In this example, the question is at which biaxial strain in the (001) plane the band gap of Li4VInO6 (Cm) reaches 5.15 eV, within 0.01 eV. To answer it, we run calculations with G0W0@PBE in VASP 6.6.1. Before these calculations, the crystal structures had been relaxed with PBEsol. You cannot pick any value you like here. Runs are possible at -0.5, 0, +0.5 and +1 %, and at no other settings.

At 0 %, the first run comes out at 5.11 eV. This value is below the target, and one point alone does not show the direction to move. A second run at +0.5 % gives 5.14 eV. Since this lies within the tolerance, no further runs are needed.